The question was which share of S replaced by Se gave ZnS (zinc blende) a mean nearest-neighbour distance of 2.3505 Å, within 0.0060 Å. It was answered with calculations using vdW-DF3-opt2 in Quantum ESPRESSO 7.5. The set of settings at which runs could be made was restricted to 0, 25, 50, 75 and 100 %.

The search began at 100 %, which gave 2.4560 Å.

A value that was too high came from the first run, which had used the setting at the end of the range. The search therefore continued with 75 % on the only side left, and this run gave 2.3929 Å.

Following a straight line through the last two points, the target was expected at about 58 %. The next run, at 50 %, gave 2.3742 Å.

From the last two runs, a linear estimate placed the target near 18 %. The nearest available setting, 25 %, gave 2.3541 Å.

The tolerance was met at this point, and the search ended.